The aim is to find the biaxial strain in the (0001) plane at which Ti5V2C2N5 (R3m) has an in-plane stress of -13.9 GPa, to within 2.0 GPa. The runs use PBE in VASP. Only the settings -3, -1.5, +1.5 and +3 % are available, so the search is limited to these values.

We start at +3 % and get 15.2 GPa.

Because more stretching needs more tensile stress and the current value is too high, the next setting to try is +1.5 %. This yields 8.0 GPa.

From the last two runs, a linear estimate points to -3.1 %. Rounding to the nearest available setting, we run at -3 % and obtain -18.5 GPa.

The results at -3 % and +1.5 % enclose the target. Next comes -1.5 %, between them, which gives -8.8 GPa.

The target of -13.9 GPa lies between the results for -3 % and -1.5 %, which are neighbouring settings, but neither result is within the tolerance. The closest is -3 %, with -18.5 GPa. A straight line between the two results reaches the target at about -2.3 %.

The runs described above are summarized below in the order they were performed.

\begin{tabular}{lr}
\hline
strain (\%) & in-plane stress (GPa) \\
\hline
3 & 15.2 \\
1.5 & 8.0 \\
-3 & -18.5 \\
-1.5 & -8.8 \\
\hline
\end{tabular}